Crystals that contain arsenic with a given longitudinal speed of sound

For 9 crystals that contain arsenic, the question is which one has a longitudinal speed of sound of 5.4 km/s within 0.1 km/s. Runs use PET-OMAD-S with UPET, one crystal at a time.

The following values of mean nearest-neighbour distance come from earlier calculations on the candidates.

```
candidate      structure  mean nearest-neighbour distance (Å)
AlIn3As4           P-43m                               2.5380
Ga3InAs4           P-4m2                               2.4823
PbAs2O6            P-31m                               1.9459
Al2GaInSb3As          Pm                               2.5874
Ga3AsP2             P3m1                               2.3670
MgPbAs2             P3m1                               2.6263
Al2In3AsPN3           Pm                               2.1246
Ag3As         Cu3Au type                               2.8866
Li4Mg4Bi3As        P-43m                               2.7887
```

The candidates are crystals that contain arsenic. Earlier results for crystals that contain arsenic indicate that a larger mean nearest-neighbour distance mostly comes with a lower longitudinal speed of sound, and this guides which candidate is tried. The search begins with AlIn3As4, whose longitudinal speed of sound comes out at 4.2 km/s. Too low: the search moves to a smaller mean nearest-neighbour distance, choosing Al2In3AsPN3 (2.1246 Å). The result is 5.2 km/s. Drawing a straight line through the last two results gives a mean nearest-neighbour distance near 2.0419 Å. PbAs2O6, with 1.9459 Å, is the closest left and gives 5.4 km/s. This matches the target of 5.4 km/s within the tolerance, so the crystal is the one looked for.